The target is a mean nearest-neighbour distance of 2.296 Å for CdF2 (fluorite), with a tolerance of 0.001 Å. The setting varied is biaxial strain in the (001) plane. Each run is an LDA calculation in VASP. Runs are available only at -1.6, -0.8, 0, +0.8 and +1.6 %.

The first calculation is done at +1.6 %. It gives 2.317 Å. So far the result is too high. Since stretching a crystal usually moves its atoms apart, the search moves to +0.8 %. The value there is 2.309 Å.

The next setting comes from a straight line through the last two runs, which gives about -0.50 %. The nearest available choice is -0.8 %. The run there gives 2.295 Å. The search ends here, after three runs. The result is within the tolerance.